The aim is to find the share of Pt replaced by Ag at which the maximum atomic spin moment of MnFePt6 (P4/mmm) equals 3.787 μB to within 0.006 μB. Calculations were performed with PBEsol in VASP. Calculations are available only at 0, 4.17, 8.33 and 16.67 %.

The first run, at 0 %, gives 3.717 μB. An end setting was used first and its value is too low. Only one side is left to search, and 4.17 % comes next, with 3.747 μB. A linear estimate based on the last two runs gives about 9.7 %. Of the available settings, 8.33 % is closest. It yields 3.787 μB. This meets the target within the tolerance, so the search terminates.

The runs described above are listed below in the order in which they were performed.

```
share replaced (%)  max. spin moment of an atom (μB)
0                                              3.717
4.17                                           3.747
8.33                                           3.787
```